You want to know what pressure brings the mean nearest-neighbour distance of Al4GeC2 (R3m) to 2.134 Å, give or take 0.003 Å. I find out with PET-OMat-S in UPET. I can run the calculations at 0, 2, 4 and 8 GPa and at no other settings.

The first run, at 0 GPa, gives 2.156 Å. At this point the result is too high, and pressure usually brings the atoms closer together. That points to 2 GPa, and the run there gives 2.136 Å. That is within the tolerance, and the search stops here.